For C (diamond), we search for the biaxial strain in the (001) plane that gives a volume per atom of 6.00 Å³ within 0.03 Å³. The runs use non-SCC DFTB in DFTB+. Calculations are available only at -3, -1.5, 0, +1.5 and +3 %.

We start at +1.5 %. This gives 5.83 Å³.

So far the value is too low. The next setting is +3 %, chosen because stretching a crystal usually gives it more volume. It gives 5.98 Å³. This is within the tolerance of the target, so the search stops.